Using PET-OMAD-S in UPET 0.3.1, we look for the pressure that gives ZrTa6C7 (R-3m) a lattice parameter c of 53.691 Å, within 0.040 Å. Only a discrete set of settings can be examined here, namely 0, 4, 8 and 16 GPa.

The first run, at 4 GPa, gives 53.926 Å. It helps here to recall that pressure usually shortens the lattice parameters. The value obtained so far is too high, so the next run uses 8 GPa, on the side this indicates, and yields 53.700 Å. That is within the tolerance, and the search stops here.